Objective: find the strain along [0001] under uniaxial stress at which the mean nearest-neighbour distance of MoN (NiAs type) reaches 2.191 Å within 0.001 Å. Each run is a SevenNet-l3i5 calculation in SevenNet 0.13.0. Runs are available only at the following settings: 0, +0.75, +1.5 and +2.25 %.

The first run is made at 0 % and gives 2.187 Å. The current result is too low. It is known that stretching a crystal usually moves its atoms apart. Accordingly, +1.5 % is chosen next. Result: 2.195 Å. Assuming a linear dependence between the last two runs gives +0.75 %. The closest setting available, +0.75 %, yields 2.191 Å. The result agrees with the target of 2.191 Å within the tolerance. The search is complete after three runs.

Runs, in chronological order:

| strain (%) | mean nearest-neighbour distance (Å) |
|---|---|
| 0 | 2.187 |
| 1.5 | 2.195 |
| 0.75 | 2.191 |